Adjustment of biaxial strain in the (11-20) plane to set the maximum atomic spin moment of CoIr (R-3m)

Problem: find the biaxial strain in the (11-20) plane at which the maximum atomic spin moment of CoIr (R-3m) reaches 1.402 μB within 0.005 μB. The maximum atomic spin moment is calculated with PBE in SIESTA 5.4.2. All calculations use structures previously relaxed with PBEsol. Calculations are available only at the following settings: -2.4, -1.6, -0.8 and 0 %.

The first run, at 0 %, gives 1.509 μB. An extreme setting was used first and gave a value above the target. The search is thus confined to the settings on the opposite side, of which -0.8 % is taken next. It yields 1.474 μB. From the last two runs a linear estimate gives about -2.45 %, so the next run is at -2.4 %, the nearest setting to it. It returns 1.400 μB. The deviation from 1.402 μB is within the tolerance. The search is complete after three runs.